Using LAMMPS 22 Jul 2025 with Stillinger-Weber, we search for the pressure at which the volume per atom of Zn4TeSe2S (Pmm2) equals 23.27 Å³ to within 0.05 Å³. The settings open to us are limited to 0, 1, 2 and 4 GPa, so only these can be considered.

The first run, at 2 GPa, gives 23.01 Å³.
The result is too low. Physics helps with the next choice here: pressure lowers the volume per atom. Following this, we move to 0 GPa, which gives 23.55 Å³.
By a linear estimate through the last two runs, the target lies near 1.0 GPa. The run at 1 GPa, the nearest available setting, gives 23.27 Å³.
That lies close enough to the target of 23.27 Å³, and the search is complete after three runs.

The table below lists all the runs described above, in the order in which they were carried out.

| pressure (GPa) | volume per atom (Å³) |
|---|---|
| 2 | 23.01 |
| 0 | 23.55 |
| 1 | 23.27 |